Goal: among 9 crystals of four elements, find one with an elastic constant C33 of 85 GPa (tolerance 10 GPa). Each candidate is calculated separately in the unnamed plane-wave code at the PBEsol level.

Known mean nearest-neighbour distance values for the candidates, from earlier calculations:

```
candidate             mean nearest-neighbour distance (Å)
NaMg2AlTe4 (I-42m)                                 2.7110
La4FeRu3Si4 (I-42m)                                2.5936
Sn8Te4SeS3 (R-3m)                                  2.9618
Al4Co2CuRu (I4/mmm)                                2.4527
InAu2SnSb (P3m1)                                   2.7996
CaCoNiGe2 (I-4m2)                                  2.4779
Li4Ag2PbBi (R3m)                                   2.8620
BaNaTa2O6 (P4/mmm)                                 2.1713
Al6Co3PtRu2 (P4/mmm)                               2.5001
```

Among crystals of four elements, a larger mean nearest-neighbour distance mostly goes with a lower elastic constant C33, according to earlier results. The choice follows this.

Starting with BaNaTa2O6, the elastic constant C33 comes out at 418 GPa.

Since the value is too high, a crystal with a larger mean nearest-neighbour distance is chosen next. This is InAu2SnSb, with 2.7996 Å, and it gives 84 GPa.

This is the crystal that was looked for, so the search stops here.